We are looking among 8 films with (11-20) faces for one with an electron affinity of 3.2 eV, to within 0.1 eV. Each candidate is calculated separately with PBEsol in SIESTA.

For each candidate, the band gap is known from earlier calculations and is given in the following table.

| candidate | crystal structure | film | band gap (eV) |
|---|---|---|---|
| GaAlAs2(11-20) | R3m | 6.0 Å | 0.2 |
| Na2HCl(11-20) | R-3m | 5.6 Å | 3.1 |
| MgZn2HgS4(11-20) | P3m1 | 3.9 Å | 2.8 |
| GaIn4As4P(11-20) | R3m | 4.2 Å | 1.7 |
| SrAl2Si2(11-20) | P-3m1 | 4.2 Å | 0.6 |
| InAlN2(11-20) | P3m1 | 9.9 Å | 1.1 |
| CdHgTeS(11-20) | P3m1 | 8.7 Å | 1.2 |
| GaInBiAs(11-20) | P3m1 | 6.5 Å | 0.5 |

To pick candidates we lean on earlier results for films with (11-20) faces: those with a larger band gap mostly have a smaller electron affinity.

The first candidate is CdHgTeS(11-20). Its electron affinity comes out as 4.3 eV. That is too high, so next we take a crystal with a larger band gap: GaIn4As4P(11-20), whose band gap is 1.7 eV. It gives 3.5 eV. To bring the value down we choose a larger band gap: MgZn2HgS4(11-20) has 2.8 eV and gives 3.2 eV. This is within the tolerance, so the search ends with this crystal after three runs.